## Screening crystals of four elements for a given shear modulus

The aim is to find, among 15 crystals of four elements, a crystal with a shear modulus of 43.6 GPa, to within 3.0 GPa. Each candidate is calculated in turn with MACE-MPA-0 in MACE 0.3.16.

For each candidate, the volume per atom is already known from earlier calculations:

```
candidate   structure  volume per atom (Å³)
CaTiSeO2         P3m1                 15.22
YScIn2O6        P-3m1                 13.99
Al6Sb3AsP2       P31m                 25.38
ZrTiN2O            Cc                 11.95
LaAl2BiO6          R3                 11.36
BaMg2Hg3O6       C2/m                 16.87
BaSrPb2O6      P4/mmm                 16.10
ScAl3Cd2O8       R-3m                 11.38
Ca2SnPbO6      P4/mmm                 14.39
LaSc2BiO6       P-3m1                 15.06
MnCoRuSi        F-43m                 12.20
Ge4Te2SeS        C2/m                 24.11
NdMn6SiGe5      P-6m2                 14.77
BaSr2Nb3O9      P-3m1                 13.81
Sc2Hf3C4O         R3m                 12.54
```

Within crystals of four elements, earlier results link a larger volume per atom to a lower shear modulus in most cases. I let this steer the search.

Starting with MnCoRuSi, I obtain 103.5 GPa. The result is above the target. Next is BaMg2Hg3O6, whose volume per atom is larger at 16.87 Å³. It gives 25.1 GPa. A linear estimate places the target at about 15.77 Å³ in volume per atom. Among the remaining crystals, BaSrPb2O6 (16.10 Å³) is nearest. Its result is 52.4 GPa. Search ended without a match. The results and the guiding rule point to a volume per atom between 16.10 Å³ and 16.87 Å³, but none of the remaining candidates falls in that interval. Closest result: BaSrPb2O6, with 52.4 GPa.